Determination of the strain along [0001] under uniaxial stress that yields a prescribed mean nearest-neighbour distance in MoN (P6_3mc)

The strain along [0001] under uniaxial stress at which the mean nearest-neighbour distance of MoN (P6_3mc) reaches 2.1230 Å, within 0.0010 Å, is sought here by calculations with PBEsol in the unnamed plane-wave code. The settings considered here are restricted to -4.5, -3, -1.5 and 0 %.

A first calculation at 0 % gives 2.1331 Å.

It is known that stretching a crystal usually moves its atoms apart. With the current value too high, the calculation was therefore repeated at -1.5 %, which yielded 2.1261 Å.

Since the target was approached but not reached, the setting is moved further, to -3 %, resulting in 2.1198 Å.

The target of 2.1230 Å lies between the results for the neighbouring settings -3 % and -1.5 %, but neither result falls within the tolerance. The closest is -1.5 %, with 2.1261 Å. Linear interpolation between the two results places the target at about -2.2 %.